# Locating the biaxial strain in the (001) plane at which SrTiO3 (cubic perovskite) attains a given minimum direct gap

Using ABINIT with PBE, we determine the biaxial strain in the (001) plane at which the minimum direct gap of SrTiO3 (cubic perovskite) comes to 2.236 eV, allowing a tolerance of 0.002 eV. Runs are limited to -1.6, -0.8, 0, +0.8 and +1.6 %, and no intermediate settings are available.

The initial calculation at 0 % yields 2.232 eV. Because this is below the target and one run cannot show the trend, a second run at +0.8 % is needed. It yields 2.196 eV. Reversing direction after a step that went the wrong way, we run at -0.8 % and find 2.237 eV. With this, the target of 2.236 eV is met within the tolerance, and the search stops here.

The table below gives the complete set of runs described here, in chronological order.

| strain (%) | minimum direct gap (eV) |
|---|---|
| 0 | 2.232 |
| 0.8 | 2.196 |
| -0.8 | 2.237 |